For Y2CdSe4 (P3m1), the aim is an effective hole mass of 1.50 mₑ, within 0.01 mₑ, and the pressure needed for it is sought through calculations with PBEsol in VASP. Runs could be performed at 0, 0.5, 1 and 1.5 GPa and at no other settings.

A first calculation at 1.5 GPa gives 1.46 mₑ. With the first run placed at the extreme end of the range and its result too low, the search could only move in one direction. 1 GPa was therefore tried next, giving 1.48 mₑ. Drawing a straight line through the last two results puts the target near 0.50 GPa, so the next run is at 0.5 GPa, the closest setting available. It gives 1.50 mₑ. The result falls within the tolerance, which concluded the search.